**Pressure required for a target elastic constant C12 of Ru (hcp)**

Target: an elastic constant C12 of 231 GPa for Ru (hcp), within 2 GPa, set by pressure. Runs use PBEsol in VASP. The choice of setting is restricted to 0, 3, 6 and 9 GPa.

The search begins at 9 GPa, giving 243 GPa. The first run used an extreme setting and gave a value that is too high, which leaves settings on one side only. The next is 3 GPa, giving 221 GPa. A straight line through the last two runs reaches the target at about 5.7 GPa. The nearest available setting, 6 GPa, gives 232 GPa. The target 231 GPa is met within the tolerance, which ends the search after three runs.